## Searching crystals of three elements for a given transverse speed of sound

For 13 crystals of three elements I look for a transverse speed of sound of 1.9 km/s, allowing 0.1 km/s. The transverse speed of sound is calculated in UPET 0.3.1 with PET-OMAD-S, one candidate after another. The mean nearest-neighbour distance of each candidate is known from earlier calculations and is listed below.

```
candidate	mean nearest-neighbour distance (Å)
Mg4GeSn (P4/mmm)	2.8110
Cd2SeS (Pmn2_1)	2.5491
Lu3TiH8 (Pm-3m)	2.0034
B2SbAs (R3m)	2.1156
Nb3CN (R3m)	2.1671
Na6ZnGe2 (C2/m)	2.8187
LiCdN (half-Heusler)	2.2979
Hf4Ti3N7 (C2/m)	2.1547
LiBeP (P4/nmm)	2.3277
Ti3NbN4 (Cmmm)	2.1055
NaSrAs (half-Heusler)	3.0947
NbMo2B6 (R-3m)	1.9588
TiTa2B6 (R-3m)	1.9682
```

Among crystals of three elements, a larger mean nearest-neighbour distance has mostly gone with a lower transverse speed of sound in earlier results. I let this guide which candidate to try. The first candidate is LiCdN, and its transverse speed of sound comes out as 2.3 km/s. To bring the value down I take LiBeP, whose mean nearest-neighbour distance of 2.3277 Å is larger. It yields 4.7 km/s. With LiBeP the value moved the wrong way, which shows that mean nearest-neighbour distance is not the only factor. I carry on. Since the result lies above the target, I choose a candidate with a larger mean nearest-neighbour distance. It is Na6ZnGe2 (2.8187 Å), and the result is 1.9 km/s. This crystal fits 1.9 km/s, and it ends the search after three runs.